Find the pressure at which PdReTe4 (P-3m1) has a lattice parameter c of 11.06 Å, within 0.03 Å. The runs use rev-vdW-DF2 in VASP 6.6.1. The search is restricted to 0, 1.5, 3 and 6 GPa, since no other settings can be run.

The first run, at 0 GPa, gives 11.24 Å. Because pressure usually shortens the lattice parameters, a result that is too high calls for 3 GPa next. It gives 10.92 Å.

A linear estimate gives about 1.7 GPa. The nearest setting that can be run is 1.5 GPa. It gives 11.06 Å. This matches 11.06 Å within the tolerance, which ends the search.

The following table summarizes every run described above, in order.

```
pressure (GPa)  c (Å)
0               11.24
3               10.92
1.5             11.06
```